Finding the strain along [100] under uniaxial stress that gives Hf2GeSnO8 (Immm) the wanted minimum direct gap

The aim is to find the strain along [100] under uniaxial stress at which Hf2GeSnO8 (Immm) reaches a minimum direct gap of 1.989 eV, to within 0.010 eV. We use PBEsol calculations, run in GPAW. The workflow supports runs at -2.4, -1.2, 0, +1.2 and +2.4 % and at no other settings.

The first run, at +2.4 %, gives 1.826 eV. A first run at the outermost setting gave a value that was too low. The only way to go from there is toward the other end, so we tried 0 % next and got 1.938 eV. A straight line through the last two runs reaches the target at about -1.1 %. The nearest available setting is -1.2 %, which gives 1.991 eV. That falls within the tolerance, which finishes the search after three runs.